The question is which share of I replaced by Cl brings the lattice parameter c of RbAuI3 (C2/m) to 8.861 Å, within 0.040 Å. Each run uses r2SCAN in VASP. Only the settings 0, 16.7, 50, 83.3 and 100 % are available for runs.

The first run, at 50 %, gives 8.341 Å. This is below the target. To find the direction, a second run follows at 83.3 %, giving 8.092 Å. The change moved the result away from the target. At 16.7 %, on the opposite side, it is 8.630 Å. Going further in the same direction, to 0 %, gives 8.842 Å. The result lies within tolerance, and the search is complete after four runs.